This section asks one question. What biaxial strain in the (100) plane gives SiGe (Pmma) a mean nearest-neighbour distance of 2.4578 Å, within 0.0020 Å? Runs with GFN1-xTB in tblite settle it. Only the settings -2.4, -1.2, 0, +1.2 and +2.4 % are available for runs.

The first run, at 0 %, gives 2.4452 Å. The current result is too low. Because stretching a crystal usually moves its atoms apart, the search turned to +1.2 %, which gave 2.4586 Å. This is within the tolerance, and the search ends. An interpolation between the runs gives about +1.13 % for exactly 2.4578 Å.